Which of 10 crystals that contain iodine has a mean nearest-neighbour distance of 2.9382 Å, within 0.0200 Å? We calculated the mean nearest-neighbour distance for one candidate at a time with PET-OMat-S in UPET 0.3.1. The candidates with their known mean atomic mass:

| candidate | structure | mean atomic mass (u) |
|---|---|---|
| MnZnPI | P3m1 | 69.55 |
| CuAg3I4 | R-3m | 111.84 |
| Cs2PdI6 | I4/mmm | 125.96 |
| PrIO | P4/nmm | 94.60 |
| K2Cd2I3Cl3 | P-4m2 | 79.01 |
| Cs2Cd2I3Cl3 | P-4m2 | 97.77 |
| KMgNiIO6 | P312 | 34.50 |
| Ca2SnPI3 | P4/mmm | 87.22 |
| Cd2AsI | P-6m2 | 106.66 |
| Rb2Cd2I3Cl3 | P-4m2 | 88.28 |

Going by earlier results for crystals that contain iodine, candidates with a higher mean atomic mass should mostly have a larger mean nearest-neighbour distance, so the choice is made on that basis.

The search starts with CuAg3I4, giving 2.9967 Å. Too high. A lower mean atomic mass should help, so Cd2AsI (106.66 u) comes next, giving 2.9543 Å. This crystal matches the target of 2.9382 Å, and the search stops.